## Biaxial strain in the (11-20) plane and the density of Ti2NbAlRu4 (R-3m)

At which biaxial strain in the (11-20) plane does the density of Ti2NbAlRu4 (R-3m) come to 8.74 g/cm³, within 0.01 g/cm³? The question is addressed by calculations with PBE, carried out in VASP 6.6.1. Calculations are available only at -0.8, 0, +0.8 and +1.6 %, so the question can be answered only for these settings.

The search begins at −0.8 %, where the result is 8.83 g/cm³. Given that stretching a crystal usually lowers its density, and that the present value is too high, the setting +0.8 % follows. Its result is 8.66 g/cm³.

The last two runs, joined by a straight line, point to roughly +0.05 %. Since 0 % is the nearest setting available, it is calculated next and gives 8.74 g/cm³. This lies within the tolerance, and the search ends.

The following table collects every run described in this article, arranged in the sequence in which it was performed.

| strain (%) | density (g/cm³) |
|---|---|
| −0.8 | 8.83 |
| 0.8 | 8.66 |
| 0 | 8.74 |